Objective: one of 13 crystals that contain phosphorus with an estimated Vickers hardness of 5.63 GPa, to within 0.06 GPa. Method: GFN1-xTB in tblite, one candidate per run.

Earlier calculations give the volume per atom of each candidate:

```
candidate          volume per atom (Å³)
Ga3InP4 (P3m1)                   23.159
AlGa5As4P2 (P1)                  23.111
Ga6SbAs2P3 (P3m1)                23.996
AlGaIn6P8 (Pm)                   25.234
Al4InP5 (R3m)                    22.475
AlGa4InAs5P (Cm)                 23.552
B3PN2 (Cmc2_1)                    7.731
Al6SbAs4P (Cm)                   22.074
Al5As4P (R3m)                    21.581
Al5As2P3 (Cm)                    21.433
AlP (wurtzite)                   21.506
Ga7As2P5 (R3m)                   22.905
AlGa4As4P (Cm)                   23.198
```

Previous results for crystals that contain phosphorus establish a tendency for the estimated Vickers hardness to be lower where the volume per atom is larger. The search makes use of this.

The first calculation, for AlGa4InAs5P, yields 4.23 GPa. The last value lies below the target. Moving to a smaller volume per atom, Ga7As2P5 (22.905 Å³) is calculated, and 5.32 GPa is obtained. The value falls short of the target. Al4InP5, whose volume per atom is smaller at 22.475 Å³, is calculated next. It gives 5.00 GPa. The value for Al4InP5 does not follow the expected dependence on volume per atom. The search proceeds with the remaining candidates. Being too low, the last result points to a smaller volume per atom. Al6SbAs4P, with 22.074 Å³, is calculated next and gives 4.19 GPa. Contrary to the rule, the result for Al6SbAs4P is further from the target. Volume per atom therefore does not fully control the result. Since the result is too low, AlP is chosen for its smaller volume per atom (21.506 Å³). It gives 5.59 GPa. This crystal meets the criterion. The search ends after five runs.